At which share of Ir replaced by Co does the mean nearest-neighbour distance of IrMo (Pmma) come to 2.5727 Å, within 0.0070 Å? We run r2SCAN calculations in VASP 6.6.1 to find out. We restrict the search to 0, 37.5, 62.5, 75 and 100 %, since the setup allows runs at these settings only.

We start at 37.5 % and get 2.6570 Å. Since the value is too high and one point gives no direction, we make a second run at 0 %. It yields 2.7158 Å. By a linear estimate, the target lies at about 91 %. The run at 100 %, the nearest available setting, gives 2.5716 Å. This falls within the tolerance, which completes the search in three runs.